For SrZrO3 (cubic perovskite), the pressure giving a band gap of 3.43 eV within 0.01 eV is searched for, using PBE as implemented in Quantum ESPRESSO. The settings considered here are restricted to 0, 2.5, 5 and 7.5 GPa.

An initial run is made at 0 GPa and results in 3.33 eV. The first calculation used the setting at one end of the range and gave a value below the target. The search was accordingly restricted to the remaining side, where 2.5 GPa yielded 3.37 eV. Since the target was approached but not reached, the setting is moved further, to 5 GPa, resulting in 3.40 eV. A straight line through the last two runs reaches the target at about 7.5 GPa. The nearest available setting, 7.5 GPa, gives 3.43 eV. This lies within the tolerance, and the search was concluded after four runs.